The question is at which thickness of a film with (010) faces the work function of ZrTiN (Cmmm) reaches 3.47 eV, within 0.01 eV. Calculations with PBE in Quantum ESPRESSO answer it. Runs are available only at 3.8, 7.7, 11.5 and 15.4 Å.

Starting at 15.4 Å, the calculation gives 3.31 eV. The starting setting was the most extreme one available. Its value fell short of the target. Settings on the far side do not exist, so the search moved the other way. With 7.7 Å, the value is 3.35 eV. The result is closer but not yet there. A run further on, at 3.8 Å, gives 3.48 eV. No further runs are needed. The tolerance is met.

Each run described above appears in the table below. The order is the order of computation.

```
thickness (Å)  work function (eV)
15.4                         3.31
7.7                          3.35
3.8                          3.48
```